# Search among crystals of space group R3 that contain oxygen for a specified value of the band gap

Which of 14 crystals of space group R3 that contain oxygen has a band gap of 3.617 eV, to within 0.200 eV, is determined by calculating one candidate after another with r2SCAN in the unnamed code. The geometries were not relaxed in these calculations but had been optimized earlier with PBE. The mean atomic mass of each candidate is already known and is listed in the following table.

```
candidate      mean atomic mass (u)
Mg4Ti2SiGeO12                    24
AlGa3In4O12                      44
Cd2GeSnO6                        51
FeRuBi2O6                        67
Mg2TiSiO6                        22
GdGa3O6                          46
AlGaIn2O6                        42
MgZnSiGeO6                       29
Ti3InO6                          35
CoNi3O6                          33
YGaIn2O6                         48
AlInO3                           38
TiFe2BiO6                        46
Li7NbO6                          17
```

In earlier results for crystals of space group R3 that contain oxygen, the mean atomic mass and the band gap mostly change in opposite directions. This relation, limited to crystals of space group R3 that contain oxygen, served as a guide in the search. For TiFe2BiO6, the first candidate, the band gap is calculated to be 0.000 eV. This result is too low, so a crystal with a lower mean atomic mass is taken next: Li7NbO6, with a mean atomic mass of 17 u. It gives 4.176 eV. A linear estimate from the two most recent results points to a mean atomic mass of about 21 u. The nearest remaining candidate is Mg2TiSiO6, with 22 u, for which 3.821 eV is obtained. A straight line through the last two results places the target at a mean atomic mass of about 25 u. Of the remaining candidates, Mg4Ti2SiGeO12 (24 u) comes closest and gives 3.714 eV. This is within the tolerance of the target, 3.617 eV, and this crystal is therefore identified as the one sought. The search ended after four runs.